We have 13 crystals of space group Cm and want one whose minimum direct gap is 5.465 eV, give or take 0.100 eV. We calculate the minimum direct gap for one candidate after another with LDA in GPAW. Before these calculations, we relax the crystal structures with a different method, PBE.

We start with what we have, the mean atomic mass of every candidate:

```
candidate   mean atomic mass (u)
Cd3TeSeS                      96
Sc3AlO6                       26
ScAlGa2O6                     31
Si11Sn                        36
GaInP2                        62
Si11Ge                        32
SiO2                          20
Al5InP6                       36
Ga4B3P7                       38
Al3InO6                       29
GeSnSb4S8                     67
Al6Sb2As3P                    55
Sc3InO6                       35
```

Here the mean atomic mass helps us. For crystals of space group Cm, earlier results show that a higher mean atomic mass mostly means a smaller minimum direct gap, so we pick candidates accordingly.

The first candidate is Si11Sn, which gives 0.530 eV. Since we're below the target, we try SiO2, with its lower mean atomic mass of 20 u. It gives 5.446 eV. So this is the crystal we are looking for, and we stop after two runs.